I look among 12 crystals that contain silicon for one with a bulk modulus of 51.8 GPa within 5.0 GPa, calculating each candidate in turn with PET-OMat-S in UPET. From earlier calculations, I already have the formation energy for every candidate:

```
candidate           formation energy (eV/atom)
Ta10Si3Ge3 (Fmm2)                       -0.445
PdSi (CsCl type)                        -0.282
Hf3TiSi8 (C222)                         -0.475
ZrHfSi3 (Cc)                            -0.574
Na2Al2SiPb (P4mm)                       -0.053
SiGe4Sn (P3m1)                           0.060
Pd5PtSi2Ge (Amm2)                       -0.622
TiTaSi (P-62m)                          -0.631
HfCoPdSi2 (Cmme)                        -0.704
Hf2CoPt3Si4 (C222)                      -0.760
Ti2TaNbSi8 (Pmm2)                       -0.459
ZrTiTa2Si4 (Pmmm)                       -0.364
```

For crystals that contain silicon, a higher formation energy has mostly gone with a lower bulk modulus in earlier results, and this guided my choice. Starting with Ti2TaNbSi8, I obtain a bulk modulus of 143.1 GPa. The result is too high. I move to a higher formation energy and try SiGe4Sn (0.060 eV/atom), which gives 53.6 GPa. So this crystal is the one I was looking for, found after two runs.